Adjusting biaxial strain in the (001) plane to obtain a given strain normal to the plane for WO3 (ReO3 type)

For WO3 (ReO3 type), we seek the biaxial strain in the (001) plane that brings the strain normal to the plane to 0.168 %, allowing a deviation of 0.020 %. The values come from VASP calculations with AM05. Calculations are available at -1, -0.5, +0.5 and +1 % and at no other settings.

We begin at −0.5 %, where the calculation yields 0.077 %. With the current result too low, the next step follows from the fact that a crystal that is stretched in a plane usually gets thinner across it. That step is −1 %, and its value is 0.155 %. Here the result agrees with the target of 0.168 % to within the tolerance, and the search closes after two runs.